I wanted the biaxial strain in the (0001) plane at which LuYO3 (P3m1) has a density of 7.783 g/cm³, to within 0.010 g/cm³. To find it, I ran PBE in GPAW 26.7.0. Runs are possible at -1, 0, +1 and +2 % and at no other settings.

Starting at 0 %, I get 7.741 g/cm³.

The result so far is too low. Since stretching a crystal usually lowers its density, I moved to -1 %, which gives 7.814 g/cm³. The search ends without a match. The target of 7.783 g/cm³ lies between the results for -1 % and 0 %, which are neighbouring settings, but neither is within the tolerance. The closest is -1 %, with 7.814 g/cm³. A straight line between the two results reaches the target at about -0.6 %.